Biaxial strain in the (0001) plane and the maximum zone-centre phonon frequency without LO shift of W2Te2SeS (P3m1)

Calculations with SevenNet-0+D3(BJ), performed in SevenNet, are used to determine the biaxial strain in the (0001) plane at which W2Te2SeS (P3m1) attains a maximum zone-centre phonon frequency without LO shift of 330.3 cm⁻¹, within 2.0 cm⁻¹. No settings other than -3, -1.5, 0, +1.5 and +3 % are accessible to calculation.

The initial run is made at 0 % and gives 325.2 cm⁻¹. Since the value is too low and its dependence on the setting is not yet known, a further run is made at +3 %. It gives 312.2 cm⁻¹. A straight line through the last two runs reaches the target at about -1.2 %. The nearest available setting, -1.5 %, gives 333.9 cm⁻¹. Between the adjacent settings -1.5 % and 0 % the calculated value passes the target of 330.3 cm⁻¹, but neither result is within the tolerance. Interpolating linearly gives an estimated setting of about -0.9 %. The closest result obtained is that for -1.5 %, 333.9 cm⁻¹.